### Biaxial strain in the (0001) plane and the mean nearest-neighbour distance of TiReSe2S2 (P-6m2)

The task is to find the biaxial strain in the (0001) plane that brings the mean nearest-neighbour distance of TiReSe2S2 (P-6m2) to 2.4689 Å. A deviation of up to 0.0004 Å is accepted. We use PBE+D3(BJ) in VASP. We can compute results at -2.25, -1.5, -0.75 and 0 %, and at no other setting.

First, a run at 0 %. It gives 2.4725 Å. The current result is too high. Because stretching a crystal usually moves its atoms apart, the search turned to -0.75 %, which gave 2.4689 Å. The run at -0.75 % gives 2.4689 Å, close enough to 2.4689 Å. In total, two runs were needed.